The aim is to locate the share of Ga replaced by Al for which Ga6SbAs3P2 (Cm) has a lattice parameter b of 4.003 Å, accurate to 0.002 Å, and VASP calculations at the PBEsol level serve this purpose. Only the settings 0, 33.3, 50, 83.3 and 100 % are accessible to the calculations, which restricts the comparison to these points.

The opening run is made at 83.3 % and returns 4.009 Å.

Being too high, the value calls for a second run to find the direction, and at 100 % this yields 4.015 Å.

As the previous step moved away from the target, the search turns to the opposite side, at 33.3 %, where the result is 3.996 Å.

A straight line through the last two runs reaches the target at about 58 %, and the nearest available setting, 50 %, gives 3.999 Å.

Although the neighbouring settings 50 % and 83.3 % bracket the target of 4.003 Å, neither result lies within the tolerance, so no setting meets the requirement. Of the two, 50 % comes closest with 3.999 Å, and linear interpolation places the target at about 63 %.

The runs described above are collected in the following table in the order in which they were carried out.

| share replaced (%) | b (Å) |
|---|---|
| 83.3 | 4.009 |
| 100 | 4.015 |
| 33.3 | 3.996 |
| 50 | 3.999 |